The aim is to find the biaxial strain in the (001) plane at which Al2GaBAs4 (P-42m) has a mean nearest-neighbour distance of 2.290 Å, to within 0.002 Å. Runs are made with MACE-MPA-0 in MACE. Only the following settings can be run: -1.2, 0, +1.2 and +2.4 %.

We start at 0 % and obtain 2.285 Å. The value so far is too low. Since stretching a crystal usually moves its atoms apart, the next setting should lie on the side that corrects this, so the next run uses +2.4 %. It gives 2.301 Å.

A linear estimate through the two latest runs points to about +0.7 %. Taking the nearest setting, +1.2 %, we obtain 2.293 Å. Result: no setting found. Between 0 % and +1.2 % there is no further setting to try, and the target 2.290 Å lies between their results without either being within the tolerance. Closest: +1.2 %, 2.293 Å. Estimated crossing by a straight line: about +0.7 %.

For reference, here are the runs described above, listed in the order they were done.

```
strain (%),mean nearest-neighbour distance (Å)
0,2.285
2.4,2.301
1.2,2.293
```